### Worked problem: a target elastic constant C12 among crystals of space group Fd-3m

Problem: which of 10 crystals of space group Fd-3m has an elastic constant C12 of 52.74 GPa, within 4.00 GPa? The elastic constant C12 is calculated with PBEsol in the unnamed plane-wave code, one candidate at a time.

From earlier calculations, the candidates have the volumes per atom shown in the table.

```
candidate  volume per atom (Å³)
Ni3S4                     14.39
RbIn                      33.78
Ti2C                      13.02
Lu2Hf2O7                  12.51
Ni3N4                      8.75
Lu2Zr2O7                  12.59
Lu2Ti2O7                  11.24
La2Mn2O7                  12.04
Lu2Sn2O7                  12.38
Ti2Sb2O7                  11.90
```

Since earlier results for crystals of space group Fd-3m mostly pair a larger volume per atom with a lower elastic constant C12, this trend directs the search. Starting with La2Mn2O7, the result is 139.57 GPa. That is too high, so a crystal with a larger volume per atom comes next: Ni3S4, with a volume per atom of 14.39 Å³. It gives 100.82 GPa. Since the value is too high, the search moves to a larger volume per atom. The choice is RbIn (33.78 Å³), which gives 9.01 GPa. Answer: none of the remaining candidates. To reach the target of 52.74 GPa, the wanted crystal would need a volume per atom from 14.39 Å³ to 33.78 Å³, judging by the results so far and the rule used in the search. No untried candidate lies in that range. The nearest result came from RbIn, at 9.01 GPa.